For Al5Sb4As (Cm), the share of Sb replaced by P that gives a lattice parameter a of 7.436 Å, within 0.030 Å, is sought with AM05 calculations in VASP. Runs can be made at 0, 37.5, 62.5, 75 and 100 % and at no other settings.

A first calculation at 75 % yields 6.917 Å.

One run cannot tell which way raises the value. A run at 37.5 % gives 7.179 Å.

A linear estimate from the last two runs puts the target near 1 %. The closest setting, 0 %, yields 7.440 Å.

With 7.440 Å at 0 %, the target of 7.436 Å is met after three runs.